# Locating a wanted minimum direct gap among films that contain nitrogen

To find a minimum direct gap of 2.70 eV, within 0.06 eV, among 13 films that contain nitrogen, we evaluate the candidates one at a time with PBEsol in Quantum ESPRESSO.

The following table reports the mean nearest-neighbour distance of each candidate as known from earlier calculations.

| candidate | crystal structure | film | mean nearest-neighbour distance (Å) |
|---|---|---|---|
| InN(10-10) | wurtzite | 6.1 Å | 2.063 |
| Sc4AlN5(110) | I4/m | 4.9 Å | 2.033 |
| ScAlN2(101) | I4_1/amd | 7.7 Å | 1.971 |
| AlGaAsN(11-20) | R3m | 3.5 Å | 1.968 |
| ZnPbPN(11-20) | P3m1 | 3.8 Å | 2.063 |
| Ta3N5(001) | Cmcm | 15.4 Å | 1.964 |
| Sc2AlN3(10-10) | P-3m1 | 5.3 Å | 1.940 |
| La2BiN(100) | P4/nmm | 4.8 Å | 2.469 |
| Ba9Al2GaN9(0001) | – | 8 Å, Al at the surface | 2.207 |
| B2PN(11-20) | P3m1 | 8.6 Å | 1.627 |
| AlN(110) | zinc blende | 10.8 Å | 1.856 |
| Sc2GaN3(001) | I4/mmm | 13.2 Å | 2.117 |
| YN(110) | rock salt | 6.9 Å | 2.220 |

For films that contain nitrogen, earlier results link a larger mean nearest-neighbour distance to a smaller minimum direct gap in most cases, and the search relies on this link.

We begin with YN(110) and obtain 0.98 eV. To raise the result, the next candidate is AlN(110), whose mean nearest-neighbour distance of 1.856 Å is smaller. It gives 2.67 eV. This crystal is the one the search looks for, so the search ends.